The aim is to find the pressure that gives Sn (diamond) an elastic constant C12 of 58.7 GPa, within 1.0 GPa. This is worked out with a series of calculations using PBEsol in VASP. The possible settings are 0, 2, 4 and 6 GPa. Runs at other values are not an option.

A first calculation at 4 GPa yields 50.3 GPa. That is too low, and a single run does not show which way to go, so the next run is at 0 GPa. It gives 31.2 GPa. On a straight line through the last two points, the target sits at about 5.8 GPa. The closest setting available is 6 GPa, with a result of 59.1 GPa. That is within the tolerance, so the search ends here after three runs.